### Candidates from crystals that contain iron with a required density

Which of 12 crystals that contain iron has a density of 4.20 g/cm³, within 0.20 g/cm³? To find out, we calculate the density of one candidate after another with vdW-DF-C09 in SIESTA. To guide the choice, the table below gives the known mean atomic mass of every candidate.

| candidate | mean atomic mass (u) |
|---|---|
| Fe3Ni3Sn2 (P-6m2) | 73 |
| Fe2Ni (antifluorite) | 57 |
| NbFeO4 (I-4m2) | 35 |
| FeSb2 (Pnnm) | 100 |
| BaFeCO2 (P4/mmm) | 47 |
| LiFeAs2O7 (C2) | 30 |
| FeMoBiP (Pm) | 98 |
| CaFeCO2 (P4/mmm) | 28 |
| VFeO4 (Cmmm) | 28 |
| TiFeBi2O6 (R-3) | 62 |
| Mn3Fe3Sn2 (P-6m2) | 71 |
| Cr3Fe3Sn2 (P-6m2) | 70 |

Earlier results for crystals that contain iron show that those with a higher mean atomic mass mostly have a higher density. This guides the choice of the next candidate.

The search begins with FeMoBiP. Its calculated density is 9.77 g/cm³.

This is too high, so a crystal with a lower mean atomic mass is next: CaFeCO2, whose mean atomic mass is 28 u. It gives 4.28 g/cm³.

This crystal therefore meets the requirement, which completes the search.